At which pressure does the minimum direct gap of LiLaTi2O6 (I-42m) reach 2.575 eV, within 0.004 eV? Calculations with r2SCAN in VASP answer this. All crystal structures had been relaxed with PBE before these calculations. The calculations are limited to 0, 1.5, 3 and 4.5 GPa.

Starting at 0 GPa, we obtain 2.497 eV. Since the first run was already at an end of the range and came out too low, all remaining settings lie on one side. 1.5 GPa is next and gives 2.524 eV. From a straight line through the last two runs, the estimate is 4.3 GPa. The run at 4.5 GPa, nearest to it, gives 2.577 eV. The target, 2.575 eV, is met within tolerance, and the search ends.